At what biaxial strain in the (10-10) plane does the mean nearest-neighbour distance of Nb2CN (R-3m) reach 2.1756 Å, to within 0.0006 Å? This is answered with a series of PBEsol calculations in Quantum ESPRESSO. Calculations can be carried out only at -1, -0.5, 0, +0.5 and +1 %, so any answer is restricted to these settings.

The search begins with a run at 0 %. The result is 2.1876 Å. At this point the result is too high. It is known that stretching a crystal usually moves its atoms apart, so the search moves to -1 %, obtaining 2.1754 Å. This meets the target of 2.1756 Å within the tolerance, which concludes the search. By interpolation, the setting giving exactly 2.1756 Å is about -0.984 %.